Which of 9 crystals of three elements has a volume per atom of 34.165 Å³, within 0.800 Å³? The volume per atom is calculated for one candidate at a time, with r2SCAN in GPAW. All candidates have a known mean atomic mass. The table gives these values.

```
candidate  structure  mean atomic mass (u)
Li2TlCd        F-43m                 82.67
YTaN2       P6_3/mmc                 74.47
GeBi2S4        I-4m2                 88.40
ScInO3      P6_3/mmc                 41.55
GaIn5Sb6       P-4m2                114.53
Cu2SnBi        P-6m2                113.70
Rb2SnBr6       Fm-3m                 85.45
Ti2NbAl6        C222                 38.95
Na2IN          P-6m2                 46.72
```

For crystals of three elements, earlier results link the mean atomic mass and the volume per atom. A higher mean atomic mass mostly means a larger volume per atom. The choice of candidates follows this rule.

For YTaN2, the first candidate, the calculated volume per atom is 12.042 Å³.

The value falls short of the target. GaIn5Sb6, whose mean atomic mass is higher at 114.53 u, is calculated next. It gives 33.782 Å³.

The value fits the target within the tolerance. The search ends after two runs.